The question was which shear strain between [0001] and [11-20] brings the effective electron mass of NaLiNb2O6 (R3) to 1.23 mₑ, give or take 0.02 mₑ. I answered it with PBE runs in SIESTA. The calculations can only be done at 0, +0.75, +1.5 and +2.25 %, so those are the values to pick from.

I started at 0 %. That gave 1.55 mₑ. The first run used a setting at one end of the range, and its value was too high. So only settings on one side are left. Next I tried +1.5 %. It gives 1.24 mₑ. This lies within the tolerance of the target. The search took two runs.